Which of these 11 crystals of space group P4/mmm reaches a volume per atom of 22.70 Å³, within 0.40 Å³? We find out by running r2SCAN in the unnamed plane-wave code on one candidate after another. For each candidate we already know the mean atomic mass, shown in the table below.

| candidate | mean atomic mass (u) |
|---|---|
| CePrH6 | 35.88 |
| NbAlMo2 | 77.95 |
| ScNbSn2O6 | 47.13 |
| Y2InCu | 89.04 |
| TaNb | 136.93 |
| K2TaBiO6 | 56.41 |
| TiVSi2 | 38.74 |
| ZrHf2TiC2N2 | 68.51 |
| Y3Zn2Au | 99.07 |
| TiNb2Ru3 | 89.48 |
| Sr2RuPbO6 | 57.95 |

Earlier results for crystals of space group P4/mmm show that those with a higher mean atomic mass mostly have a larger volume per atom. We use this to guide the choice. Starting with ScNbSn2O6, we get 13.27 Å³. Since the result is below the target, we pick Y3Zn2Au, with a higher mean atomic mass of 99.07 u. Result: 22.74 Å³. That is within the tolerance, so the search is over.